We searched for the biaxial strain in the (001) plane that brought the mean nearest-neighbour distance of ZrTiSn2S8 (C2/m) to 2.478 Å, within 0.001 Å, using PBEsol calculations performed with GPAW. The grid of settings comprised -3.6, -2.4, -1.2 and 0 % only.

The first run, at -3.6 %, gave 2.466 Å. The value obtained so far was too low. Since stretching a crystal usually moves its atoms apart, the next run used -1.2 %, which gave 2.478 Å. This was within the tolerance, and the search ended.